Suppose we need a crystal with a band gap of 3.17 eV, within 0.20 eV, from a set of 10 crystals that contain fluorine. Calculations with G0W0@PBE in VASP 6.6.1 are done for one candidate after another. All structures were first relaxed with PBE+D3(BJ) and then used as they were. Below we list the mean atomic mass of all candidates, which is already known.

| candidate | structure | mean atomic mass (u) |
|---|---|---|
| LiLaH2F2 | R3m | 30.98 |
| BiTeF | P6_3mc | 118.53 |
| MgF2 | CdI2 type | 20.77 |
| HgF2 | rutile | 79.53 |
| MoAsF | R3m | 63.29 |
| SiGeN2F2 | Cmmm | 27.79 |
| BrF3 | Cmc2_1 | 34.22 |
| NaAsNF | R3m | 32.73 |
| LiYH2F2 | R3m | 22.64 |
| AgAsNF | R3m | 53.95 |

Since earlier results for crystals that contain fluorine show that a higher mean atomic mass mostly goes with a smaller band gap, this trend serves as a guide in the search.

The first candidate is BiTeF, and its band gap comes out as 1.38 eV. The value lies below the target, so the next candidate should have a lower mean atomic mass. We choose HgF2 (79.53 u) and obtain 3.31 eV. The result agrees with 3.17 eV within the tolerance, so this is the crystal that was sought.